We want to find the thickness of a film with (100) faces at which LaAl3Cu (I4mm) has a density of states near the Fermi level of 0.568 states/eV per atom, give or take 0.008 states/eV per atom. To find it, we run r2SCAN in VASP. The structures weren't relaxed again. They had been relaxed with PBEsol before. The set of possible runs is limited to 4.3, 6.4, 8.5 and 10.6 Å.

The first run, at 10.6 Å, gives 0.460 states/eV per atom.

So the opening run was at the edge of the range, and it gave too low a value. There is no room to go further out, which means every remaining candidate is on one side. We take 8.5 Å next and get 0.564 states/eV per atom.

This is close enough to the target of 0.568 states/eV per atom, and we can stop.